Calculations with PBEsol, performed in GPAW, are used to locate the biaxial strain in the (001) plane at which CoCu3 (Pmmm) has a density of states near the Fermi level of 0.87 states/eV per atom, within 0.01 states/eV per atom. Within this study, a crystal can be computed at 0, +1, +2 and +3 % only.

A first calculation at +3 % yields 0.92 states/eV per atom. Since the first run already used an extreme setting and its result came out too high, there was no choice about the direction of the next step. That step was +2 %, with a result of 0.90 states/eV per atom. That moved in the right direction, though not sufficiently. Continuing to +1 % yields 0.87 states/eV per atom. This meets the target within the tolerance, and three runs were needed in all.